Our task is to find the biaxial strain in the (0001) plane at which Ba2N (R-3m) has a density of 4.65 g/cm³, within 0.01 g/cm³. Calculations with PBEsol, run in the unnamed plane-wave code, will answer it. We can carry out runs at 0, +1, +2 and +3 % and at no other settings.

Starting at 0 %, we find 4.80 g/cm³. So far the value is too high. Physics gives a clear hint here: stretching a crystal usually lowers its density. Following that hint, we move to +2 % and obtain 4.64 g/cm³. This result lies within the tolerance, which completes the search.